The task is to find, among 8 crystals of two elements, one whose density equals 3.6 g/cm³ within 0.1 g/cm³. Calculations with r2SCAN+D3(BJ) in the unnamed plane-wave code are done one candidate at a time. Below, the candidates appear with their known mean atomic mass.

```
candidate  structure  mean atomic mass (u)
GeF4            C2/c                 29.72
SnS2          P6_3mc                 60.94
VSe2        P6_3/mmc                 69.63
BaSe2           C2/c                 98.42
MoS2             R3m                 53.36
SiO2        P4_12_12                 20.03
ZnP2          Pna2_1                 42.44
TeSe              C2                103.29
```

Earlier results suggest a rule that holds for crystals of two elements. Where the mean atomic mass is higher, the density is mostly higher as well. We follow this rule in choosing candidates.

A first calculation, for MoS2, gives a density of 5.0 g/cm³.

Too high. We move to a lower mean atomic mass and select SiO2, with 20.03 u. There the value is 2.4 g/cm³.

A linear estimate from the last two results points to a mean atomic mass near 35.41 u. The closest candidate left is GeF4, with 29.72 u. Its value is 3.5 g/cm³.

The result matches the target of 3.6 g/cm³. This crystal is the one sought.